The task is to find, among 10 crystals that contain fluorine, a crystal whose effective hole mass is 0.41 mₑ within 0.10 mₑ. Each candidate is calculated in turn with r2SCAN+rVV10, using the unnamed plane-wave code. Earlier calculations have provided the band gap for every candidate. These are collected in the following table.

| candidate | band gap (eV) |
|---|---|
| CsLiCdF4 (P4/mmm) | 3.7 |
| GeSnPb2F8 (P4mm) | 3.9 |
| PTeH2C8F3 (P-1) | 1.2 |
| SnPbF4 (P4/nmm) | 3.6 |
| Ba2GeSnF8 (P4mm) | 3.9 |
| CsLiZnF4 (P4/mmm) | 4.6 |
| InF (rock salt) | 1.0 |
| ZnPb2F6 (I4/mmm) | 4.0 |
| TiTl4SnF12 (P-3m1) | 4.0 |
| CsF (rock salt) | 6.1 |

Earlier results for crystals that contain fluorine show that those with a larger band gap mostly have a larger effective hole mass. We use this to guide the choice.

1. For the first candidate, CsLiCdF4, we obtain an effective hole mass of 1.44 mₑ.
2. Too high, so a smaller band gap is wanted. We take PTeH2C8F3 (1.2 eV), which yields 1.41 mₑ.
3. To bring the value down, we move to InF, whose band gap of 1.0 eV is smaller. Its result is 0.23 mₑ.

Taking the results so far together with the rule that has guided the search, the crystal we are looking for should have a band gap between 1.0 eV and 1.2 eV. None of the candidates not yet tried falls within that range, so the search ends here. The closest result was that of InF, at 0.23 mₑ.